Finding the biaxial strain in the (001) plane that gives KTaO3 (cubic perovskite) the wanted mean nearest-neighbour distance

We're searching for the biaxial strain in the (001) plane that gives KTaO3 (cubic perovskite) a mean nearest-neighbour distance of 2.1909 Å, plus or minus 0.0030 Å, by running PBE in VASP at several settings. Runs exist for -2.4, -1.2, 0, +1.2 and +2.4 %. Those are the only settings we can pick from.

The first run, at 0 %, gives 2.1810 Å. The current value is too low. It is known that stretching a crystal usually moves its atoms apart. Following that, the next setting is +1.2 %, with a result of 2.1895 Å. At +1.2 %, with 2.1895 Å, we're within the tolerance, and we can stop after two runs.